## ReMoP2Cl2 (P-6m2): volume per atom against pressure

Task: find the pressure at which the volume per atom of ReMoP2Cl2 (P-6m2) reaches 15.829 Å³, within 0.040 Å³. Calculations with PBE+D3(BJ) in VASP. Runs are available only at 0, 1, 2, 3 and 4 GPa.

First run at 0 GPa gives 16.475 Å³. Because pressure lowers the volume per atom, a value that is too high calls for a step toward 2 GPa. Run at 2 GPa: 16.004 Å³.

A line through the last two results gives about 2.7 GPa. Nearest setting is 3 GPa, result 15.807 Å³. The result is close enough to 15.829 Å³. Search ends.